The aim is to find the strain along [100] under uniaxial stress at which Ba3ZrTi2O9 (P4mm) attains a band gap of 1.744 eV (tolerance 0.005 eV). Calculations with PBEsol in Quantum ESPRESSO 7.5 are used to answer this. The admissible settings are limited to -1.2, 0, +1.2 and +2.4 %.

Starting at 0 %, the value obtained is 1.837 eV. This is too high. As a single run does not show which direction to take, a second run is made at +1.2 %. It gives 1.789 eV. A straight line through the last two runs reaches the target at about +2.3 %. The nearest available setting, +2.4 %, gives 1.743 eV. This lies within the tolerance, and the search ends here.